### Searching among crystals of space group Imm2 for a given Debye temperature

The target is a Debye temperature of 618.4 K, within 20.0 K, among 14 crystals of space group Imm2. Each candidate is calculated separately with PET-MAD-S 1.6 in UPET 0.3.1.

Known values of mean nearest-neighbour distance from earlier calculations:

| candidate | mean nearest-neighbour distance (Å) |
|---|---|
| SiGe3Sn2 | 2.4879 |
| Al3P2N | 2.0721 |
| Al3AsP2 | 2.3850 |
| Zr2SeS | 2.6909 |
| Mg3Te2Se | 2.6605 |
| TaNbTeC | 2.4371 |
| In4Cu4Se5S3 | 2.3899 |
| AlWMo2 | 2.6530 |
| Ga2In3As5 | 2.5169 |
| AlCu2Ag | 2.6187 |
| Ge3Sn3N8 | 1.9942 |
| Ga2InAsN2 | 2.0909 |
| ScHfW2Mo2 | 2.8293 |
| Cd3Te2Se | 2.7244 |

Earlier results for crystals of space group Imm2 show that those with a larger mean nearest-neighbour distance mostly have lower values of Debye temperature. This guides the choice.

Calculated first, In4Cu4Se5S3 gives 239.1 K. Too low. Moving to a smaller mean nearest-neighbour distance, the next candidate is Ge3Sn3N8 (1.9942 Å), which yields 605.4 K. Being close enough to 618.4 K, this crystal ends the search.